Matching a target minimum direct gap among crystals of three elements

Among 8 crystals of three elements, which one reaches a minimum direct gap of 0.291 eV, within 0.070 eV? Calculations with RPBE in the unnamed code go through them one at a time.

Each candidate's formation energy is available from earlier work, summarised here:

```
candidate        formation energy (eV/atom)
Li8S3O (Pm-3m)                       -1.332
Li8Te3O (Pm-3m)                      -1.044
Zn4SeS3 (P3m1)                       -0.746
SiGeO4 (Cmmm)                        -1.845
TaBC2 (P6_3mc)                        0.460
Cd4SeS3 (P3m1)                       -0.633
Li8Se3O (Pm-3m)                      -1.239
SnSiO4 (Cmmm)                        -1.759
```

Previous results for crystals of three elements point to a simple pattern. Where the formation energy is higher, the minimum direct gap is mostly smaller, and the search follows that.

The first candidate is Li8S3O, with a minimum direct gap of 3.130 eV. Too high, so the next pick has a higher formation energy. That is TaBC2, at 0.460 eV/atom, and it comes out at 0.340 eV. This crystal fits the target, and the search ends here.